For GaP (zinc blende), the thickness of a film with (110) faces is varied until the ionisation energy comes within 0.01 eV of 5.37 eV, with each setting calculated in VASP 6.6.1 at the PBE level. No setting other than 3.9, 7.8, 11.7 and 15.6 Å can be used in a run.

A first calculation at 15.6 Å yields 5.30 eV.

With the first run made at a limit of the range and its value too low, settings on only one side are left for consideration. 11.7 Å is selected next. The result is 5.32 eV.

Moving on in the same direction, a run at 7.8 Å is made, giving 5.37 eV.

The target is thereby met within the tolerance, so no further runs are made.